## Selection of a crystal with a specified density from crystals of space group Cm

It was to be determined which of 14 crystals of space group Cm has a density of 5.03 g/cm³ within 0.20 g/cm³. Candidates were calculated one after the other using the unnamed plane-wave code at the PBE+D3(BJ) level. The table below gives the previously known mean atomic mass of each candidate.

```
candidate     mean atomic mass (u)
Ta2W2Te3S5                   106.1
AsP3H16F4                     10.8
ReMoSe2S2                     84.0
W2MoTe3Se3                   120.4
W3Se2S4                       93.1
TiSn3SeS7                     58.9
In6TeSe2S3                    89.2
Nb2W2Te3S5                    91.4
GaSb3Te2Se3S                  95.9
Sb4Te3Se3                    110.7
V2W2Te3S5                     84.4
In3TeSeS                      97.2
Ga8Se7S                       71.4
Mo3Se5S                       79.4
```

Since, for crystals of space group Cm, a higher mean atomic mass has mostly been accompanied by a higher density in earlier results, candidates are chosen with this in view.

1. For GaSb3Te2Se3S, calculated first, the result was 5.85 g/cm³.
2. The value exceeds the target. Accordingly, V2W2Te3S5, whose mean atomic mass is lower at 84.4 u, was calculated next and yielded 7.26 g/cm³.
3. The result for V2W2Te3S5 moved away from the target, contrary to the rule of thumb. The mean atomic mass is therefore not the only factor, and the search was continued. A result above the target was obtained, so TiSn3SeS7 was selected, having a lower mean atomic mass of 58.9 u. The calculation gave 4.43 g/cm³.
4. Drawing a straight line through the previous two results pointed to a mean atomic mass of about 64.3 u. Among those left, Ga8Se7S (71.4 u) was closest. Its result was 4.93 g/cm³.

This crystal is therefore the one that was sought, and the search is ended.